The search covers 16 crystals of four elements, with a target effective electron mass of 0.74 mₑ and a tolerance of 0.03 mₑ. The effective electron mass of one candidate at a time is calculated with TPSS in VASP.

The table lists the minimum direct gap of the candidates, as obtained in earlier calculations.

```
candidate,minimum direct gap (eV)
MgSn2TeO6 (Fm-3m),2.251
Y2ScInN4 (Pmmm),0.692
GaBPN (P3m1),0.489
SrZnNF (P4/nmm),1.304
Sr2MgTeO6 (Fm-3m),2.548
KYMgN2 (P-4m2),1.615
Ba3Ti2SnO9 (Amm2),2.750
BaCaSn2O6 (Amm2),1.871
HfSi2GeO8 (P3),4.808
Rb2AgSbCl6 (Fm-3m),2.459
Ba3ZrTi2O9 (Amm2),2.888
Cs2CaV4O12 (P4/mmm),2.493
BaPbAsBr (Pmm2),1.161
Sc2ZrPbO6 (R32),2.394
KLaSn2O6 (P4/mmm),2.097
Sc2AlGaN4 (R3m),1.493
```

Among crystals of four elements, those with a larger minimum direct gap have mostly had a larger effective electron mass in earlier results, and the search uses this as a guide.

For KLaSn2O6, the first candidate, the effective electron mass comes out as 0.21 mₑ. The value lies below the target, so Ba3ZrTi2O9, whose minimum direct gap is larger at 2.888 eV, is calculated next. It gives 0.80 mₑ. A straight line through the last two results puts the target at a minimum direct gap of about 2.808 eV. Of the remaining candidates, Ba3Ti2SnO9 comes nearest (2.750 eV) and gives 1.07 mₑ. Against the rule of thumb, Ba3Ti2SnO9 moved the result away from the target. The minimum direct gap is therefore not the only factor, and the search goes on. Since the value exceeds the target, a crystal with a smaller minimum direct gap is chosen next. This is Sc2ZrPbO6, at 2.394 eV, which gives 0.74 mₑ. The result agrees with the target of 0.74 mₑ within the tolerance. The search ends with this crystal.